Matching a target maximum gap near the Fermi level within a set of point defects in crystals that contain tin

The target is a maximum gap near the Fermi level of 2.1 eV ± 0.1 eV. Among 8 point defects in crystals that contain tin, candidates are calculated one by one using PBEsol (VASP). For each candidate, the distance to the site's neighbours is available from earlier calculations and is given in the table below.

| candidate | crystal structure | defect | mean distance to neighbours (Å) |
|---|---|---|---|
| Ba2TiSnO6 | Fm-3m | Hf-doped, cell of 40 atoms | 2.079 |
| Ba3Hf2SnO9 | P4/mmm | 11.1% N | 2.115 |
| Ba2SnO4 | I4/mmm | Bi-doped, cell of 35 atoms | 2.195 |
| Si3Ge2SnN8 | C2 | In-doped, cell of 28 atoms | 2.084 |
| MgCdSn2P4 | I-4 | In-doped, cell of 32 atoms | 2.563 |
| HfSnO4 | Pmn2_1 | Ta-doped, cell of 24 atoms | 2.014 |
| Si5SnC6 | Cm | Ge-doped, cell of 36 atoms | 1.998 |
| GeSnS4 | I-4 | In-doped, cell of 30 atoms | 2.463 |

Earlier results for point defects in crystals that contain tin show that a larger distance to the site's neighbours mostly accompanies a smaller maximum gap near the Fermi level. This trend guides the choice of candidates. The first calculation, for In-doped GeSnS4, yields 1.8 eV. The value falls short of the target. Bi-doped Ba2SnO4, whose distance to the site's neighbours is smaller at 2.195 Å, is calculated next. It gives 1.8 eV. The result is too low. Next is a crystal with a smaller distance to the site's neighbours: In-doped Si3Ge2SnN8, with 2.084 Å. It gives 1.9 eV. The last value lies below the target. Moving to a smaller distance to the site's neighbours, Ta-doped HfSnO4 (2.014 Å) is calculated, and 2.0 eV is obtained. As this result lies within tolerance of the target value, this crystal is the one sought.